At which strain along [001] under uniaxial stress does the uniaxial stress of HfNi2Si2 (I4/mmm) come to -3.53 GPa, to within 0.30 GPa? Calculations with MACE-MPA-0 in MACE 0.3.16 are used to answer this. Calculations are available only at the following settings: -2, -1, +1 and +2 %.

The initial setting is +1 %, and the corresponding result is 1.55 GPa.

So far the result is too high. It is known that more stretching needs more tensile stress. The search therefore moves to -1 %, which yields -1.63 GPa.

Linear estimation from the two latest results suggests a setting of about -2.2 %. The nearest one available, -2 %, returns -3.35 GPa.

With this result inside the tolerance, the search is complete after three runs.